# Looking among crystals of three elements for a given band gap

To find a crystal with a band gap of 5.7 eV, within 0.1 eV, among 11 crystals of three elements, we calculate the band gap of the candidates one by one, with r2SCAN0 in VASP 6.6.1. Before these calculations, the structures had been relaxed with a different method, rev-vdW-DF2.

Each candidate's mean atomic mass is known in advance. Here they are.

```
candidate	mean atomic mass (u)
Ni3BrCl5 (Cm)	48
NiSnCl6 (R3)	49
MnPO3 (C2/m)	27
NiSnI6 (R3)	117
MnBi2Te4 (R-3m)	140
AlBN2 (Amm2)	16
MnPS3 (C2/m)	36
Ge2SeS (Pmn2_1)	64
NiSnBr6 (R3)	82
MnBi2S4 (R-3m)	86
Co3BrCl5 (Cm)	48
```

Earlier results for crystals of three elements show that those with a higher mean atomic mass mostly have a smaller band gap, and this guides the choice.

For NiSnBr6, the first candidate, the band gap is 3.7 eV. The value falls short, so we go to MnPO3, whose mean atomic mass of 27 u is lower. We obtain 5.7 eV. That settles it: MnPO3, at 5.7 eV, meets the target after two runs.